Which of 10 crystals of four elements has a shear modulus of 52 GPa, within 3 GPa? The shear modulus is calculated with SevenNet-l3i5 in SevenNet 0.13.0, one candidate at a time. The table lists the volume per atom of each candidate, as obtained in earlier calculations.

```
candidate   structure  volume per atom (Å³)
Ba2ZrHfO6      P4/mmm                 15.13
Zn3CdS3O         Amm2                 20.33
Ba2AlSbO6      P4/mmm                 13.30
CsKSn2Cl6      P4/mmm                 35.13
ZrHf2NbO8        C2/m                 12.78
Ca3TiP2C        P-6m2                 21.79
NaLi2Rh3O6       C2/m                 10.40
ZrTiNb2N4        P4mm                 11.01
AlGaInN3         I4mm                 11.34
ScTaSiGe       Pmc2_1                 17.05
```

In earlier results for crystals of four elements, the shear modulus is mostly lower where the volume per atom is larger. Candidates are chosen accordingly.

Starting with Ba2AlSbO6 gives 99 GPa. Too high, hence a larger volume per atom. Zn3CdS3O, at 20.33 Å³, gives 17 GPa. By a straight line through the last two results, the target lies at a volume per atom of about 17.33 Å³. ScTaSiGe (17.05 Å³) is nearest and yields 52 GPa. The value falls inside the tolerance, so the search stops with this crystal.